The goal is a lattice parameter a of 3.0528 Å, within 0.0010 Å, for SiC (P6_3mc), and the setting we vary is the pressure. All runs use PET-MAD-S 1.6 in UPET 0.3.1. The calculations can only be carried out at 0, 2, 4 and 6 GPa, so the answer has to come from among these settings.

The search begins at 0 GPa, where the value is 3.0809 Å. Our current value is too high. Physics points the way here: pressure usually shortens the lattice parameters. Following that, we moved to 2 GPa and obtained 3.0712 Å. A straight line through the last two runs reaches the target at about 5.8 GPa. The nearest available setting is 6 GPa, and it gives 3.0527 Å. With that, the result sits within the tolerance of the target, and the search closes after three runs.